**Transverse strain of TaCo3 (Cu3Au type) versus strain along [111] under uniaxial stress: search for a target value**

Runs with PBEsol in VASP determine at which strain along [111] under uniaxial stress the transverse strain of TaCo3 (Cu3Au type) comes to 0.7 %, within 0.1 %. Results can be obtained for -3, -1.5, +1.5 and +3 %, but not for intermediate or other settings.

We start at +1.5 % and obtain -0.3 %. Because a crystal that is stretched in one direction usually shrinks across it, a value that is too low points to the next setting, -3 %. It gives 0.7 %. The result meets the target of 0.7 % within tolerance, so the search stops here, after two runs.